Among 13 crystals that contain niobium, the task is to find a crystal whose density of states near the Fermi level is 0.203 states/eV per atom to within 0.020 states/eV per atom. The density of states near the Fermi level is calculated with r2SCAN, in VASP, candidate by candidate.

Each candidate's mean atomic mass is known in advance:

| candidate | structure | mean atomic mass (u) |
|---|---|---|
| Hf2Nb3C2N3 | Imm2 | 70 |
| TaNbCo6 | P-6m2 | 78 |
| TiNbAl3Co3 | R-3m | 50 |
| Ta4Nb2N3 | Cm | 106 |
| Ta3NbC4 | C2/m | 85 |
| BaSrNb2O6 | P4/mmm | 51 |
| TaNbIr2 | P4/mmm | 165 |
| ZrNbW2N4 | Pmm2 | 76 |
| TiTaNbAl5 | P4/mmm | 57 |
| Ta2NbWC4 | P-6m2 | 86 |
| TaNbWC3 | P3m1 | 82 |
| NbAlC2 | P4/mmm | 36 |
| TiNbC2 | P4/mmm | 41 |

The choice is guided by earlier results for crystals that contain niobium: where the mean atomic mass is higher, the density of states near the Fermi level is mostly higher too.

A first calculation, for TiNbC2, gives 0.310 states/eV per atom.

The last result is too high, so a crystal with a lower mean atomic mass comes next: NbAlC2, at 36 u. It gives 0.209 states/eV per atom.

That matches the target of 0.203 states/eV per atom within the tolerance, so this is the crystal looked for, found after two runs.